The aim was to find the pressure at which the minimum direct gap of YGaInN3 (C2/m) reached 2.31 eV, within 0.02 eV. Calculations with HSE06@PBE in GPAW were used to answer this. These calculations started from structures that had already been relaxed with PBEsol. Only the settings 0, 3, 6 and 12 GPa were available for the runs.

The first run, at 0 GPa, gave 1.85 eV. A value that was too low came from the first run, which had used the setting at the end of the range. The search therefore continued with 3 GPa on the only side left, and this run gave 1.97 eV. A linear estimate from the last two runs put the target at about 11.5 GPa, so the next run was made at the nearest available setting, 12 GPa. It gave 2.30 eV. The result lay close enough to the target of 2.31 eV, so the search stopped here.